## Search over strain along [0001] under uniaxial stress for a chosen volume per atom of Al3GaO6 (R3)

The target is a volume per atom of 8.98 Å³ for Al3GaO6 (R3), with a tolerance of 0.01 Å³. The setting varied is the strain along [0001] under uniaxial stress. Each run uses MACE-MPA-0 in MACE. Calculations are available only at -3, -2, -1 and 0 %.

The starting point is 0 %. There the value is 9.03 Å³.

A result that is too high calls for a change of setting. The change is chosen because stretching a crystal usually gives it more volume. −2 % is taken next. It yields 8.92 Å³.

A linear estimate gives about −0.9 %. The run is made at −1 %, as close as the settings allow. The result is 8.98 Å³.

The result matches the target of 8.98 Å³ within the tolerance. No further run is needed.